# Finding the biaxial strain in the (0001) plane that gives Si5PbN8 (R-3m) a target minimum direct gap

We look for the biaxial strain in the (0001) plane at which Si5PbN8 (R-3m) has a minimum direct gap of 1.490 eV, within 0.010 eV, and run r2SCAN calculations in the unnamed code to find it. The data set contains runs at 0, +1.5, +3 and +4.5 % only.

At +3 %, the first calculation yields 1.399 eV. The value lies below the target. A single run cannot tell the direction, so we try 0 % next and obtain 1.555 eV. A linear estimate from the last two runs puts the target near +1.2 %. We run at +1.5 %, the closest setting available, and obtain 1.492 eV. With this result inside the tolerance, the search is complete.